**Finding a crystal with a given c-axis lattice thermal conductivity at 300 K among crystals that contain oxygen**

Among 11 crystals that contain oxygen, we look for one whose c-axis lattice thermal conductivity at 300 K equals 16.58 W/(m K) to within 0.60 W/(m K). The c-axis lattice thermal conductivity at 300 K is calculated with PET-OMAD-S in UPET, one candidate after another. As a guide, the following table gives the known mean atomic mass of each candidate.

```
candidate,structure,mean atomic mass (u)
LiNbO3,R3c,29.57
YPO4,I4_1/amd,30.65
LiGeBO4,I-4,22.05
LuVO4,I4_1/a,48.32
NaTlO2,R-3m,64.84
ZnCdO2,P3m1,52.45
CaMgO2,R-3m,24.10
Mg2CdO3,I4/mmm,34.84
Bi2SeO2,I4/mmm,105.79
GeO2,P3_121,34.88
BaWO4,I4_1/a,64.19
```

Earlier results for crystals that contain oxygen show that those with a higher mean atomic mass mostly have a lower c-axis lattice thermal conductivity at 300 K, and this guides our choice among the candidates.

1. Our first choice is ZnCdO2, for which we obtain 2.34 W/(m K).
2. To raise the result, a candidate with a lower mean atomic mass is selected: LiGeBO4 (22.05 u), giving 16.86 W/(m K).

This crystal thus meets the target of 16.58 W/(m K) within the tolerance, and the search is complete after two runs.